Calculations with PET-OMAD-S in UPET determine the share of Ge replaced by C at which the bulk modulus of Si4Ge5Sn (Imm2) comes to 103.61 GPa, within 4.00 GPa. Settings other than 40, 60, 80 and 100 % are not available.

First run: 100 %, with 193.16 GPa.

With the first run at an extreme setting giving too high a value, the search can continue on one side only. It continues with 80 %, which gives 158.30 GPa.

By a straight line through the last two results, the target lies at about 49 %. Run at the nearest setting, 40 %: 103.26 GPa.

The result is within the tolerance, so the search stops here, after three runs.

The following table collects each run described, in chronological order.

| share replaced (%) | bulk modulus (GPa) |
|---|---|
| 100 | 193.16 |
| 80 | 158.30 |
| 40 | 103.26 |